With SevenNet-l3i5 in SevenNet 0.13.0, 10 crystals that contain yttrium are calculated one at a time until a longitudinal speed of sound within 0.1 km/s of 6.5 km/s is found.

For each candidate the mean atomic mass is known in advance. The table gives these values.

```
candidate   structure  mean atomic mass (u)
YSc2AlN4       I4/mmm                    33
YCd4AsO4       P4/mmm                    68
YAlSi2O7           C2                    26
YScAl4           Pmma                    40
LaYBe2O5           Cc                    36
LaLu2YO6           Pm                    67
YGaO3          P6_3cm                    41
Y4ZrHf3O14       R-3m                    55
YAlGa            Cmcm                    62
LaYHf2O7         Imma                    63
```

Among crystals that contain yttrium, earlier calculations indicate that a higher mean atomic mass usually goes with a lower longitudinal speed of sound, and the search is guided accordingly.

The first candidate is YAlGa, and its longitudinal speed of sound comes out at 4.5 km/s.

Too low. Moving to a lower mean atomic mass, the search takes YGaO3, whose mean atomic mass is 41 u, and obtains 6.8 km/s.

The result exceeds the target. The next candidate therefore has a higher mean atomic mass: Y4ZrHf3O14 (55 u), which gives 6.5 km/s.

This crystal meets the target of 6.5 km/s, which concludes the search after three runs.